The aim here is to find the biaxial strain in the (001) plane for which ZrW2 (cubic Laves) has a density of 14.077 g/cm³, to within 0.030 g/cm³. Calculations were carried out with LAMMPS at the EAM level. Runs are available at -3.6, -2.4, -1.2 and 0 % and at no other settings.

At 0 %, the calculated value is 13.721 g/cm³. Because stretching a crystal usually lowers its density, a result that is too low points towards -2.4 %. The calculation at that setting gives 14.090 g/cm³. As this falls within the tolerance, the search stops, having taken two runs in total. Interpolation between the calculated points suggests that exactly 14.077 g/cm³ corresponds to approximately -2.32 %.